Finding the biaxial strain in the (001) plane that gives Ag2GePbTe4 (Ama2) a target band gap

We look for the biaxial strain in the (001) plane at which Ag2GePbTe4 (Ama2) has a band gap of 0.78 eV, within 0.01 eV, and run r2SCAN calculations in VASP 6.6.1 to find it. The data set contains runs at -2.4, -1.6, -0.8 and 0 % only.

The search begins at 0 %, which gives 0.82 eV.

A value that is too high at the outermost setting leaves only one direction open. The search therefore tries -0.8 % next and obtains 0.79 eV. That matches the target of 0.78 eV within the tolerance, and the search ends after two runs.